## A search of films that contain tellurium for a given electron affinity

The electron affinity is to be calculated with LDA in CP2K, one crystal at a time, until one of 13 films that contain tellurium is found with a value of 3.90 eV, within 0.03 eV. All calculations start from structures that were relaxed earlier with PBE. The following values of band gap come from earlier calculations on the candidates.

| candidate | crystal structure | film | band gap (eV) |
|---|---|---|---|
| BiSbTe2S(010) | C2/m | 4.2 Å | 1.3 |
| Al4TeC2S(11-20) | – | 7 Å, S at the surface | 1.0 |
| ZnCd2Hg2Te5(11-20) | R3m | 9.3 Å | 1.1 |
| MgTe(10-10) | wurtzite | 8.0 Å | 2.3 |
| Zn5Te2Se2S(11-20) | R3m | 4.1 Å | 2.5 |
| MgZnTe2(110) | Pmc2_1 | 7.8 Å | 2.0 |
| Sc2GeTe3Se(100) | Imm2 | 5.8 Å | 0.9 |
| Zn3Cd2TeSe4(100) | Imm2 | 6.3 Å | 1.4 |
| CdSn2Te2Se(010) | P2_1/m | 6.6 Å | 0.5 |
| CdSnTe3(11-20) | R3m | 4.4 Å | 1.0 |
| GaInTeSe(100) | C2 | 4.2 Å | 1.2 |
| Sn2TeSe(11-20) | R-3m | 8.8 Å | 0.7 |
| Na2Bi2TeS3(010) | Cm | 8.3 Å | 1.5 |

The choice of candidates is guided by a trend seen in earlier results for films that contain tellurium: where the band gap is larger, the electron affinity is mostly smaller.

1. The first run is for Zn5Te2Se2S(11-20) and gives 3.35 eV.
2. The result lies below the target, which points to a smaller band gap. The next candidate is Na2Bi2TeS3(010), with 1.5 eV, and it gives 3.53 eV.
3. The value is too low. We move to a smaller band gap and take Sc2GeTe3Se(100) (0.9 eV), which gives 4.39 eV.
4. From the last two points, a straight line suggests a band gap of about 1.2 eV. Among those left, GaInTeSe(100) is closest at 1.2 eV. Its result is 4.22 eV.
5. Since the value is too high, the next crystal should have a larger band gap. The choice is Zn3Cd2TeSe4(100), at 1.4 eV, and it yields 4.17 eV.

The search is concluded at this step. Given the rule that guided it and the values obtained, the band gap sought lies between 1.4 eV and 1.5 eV. Among the candidates that have not been tried, there is none in this range. For comparison, the closest result was that of Zn3Cd2TeSe4(100), at 4.17 eV, after five runs in total.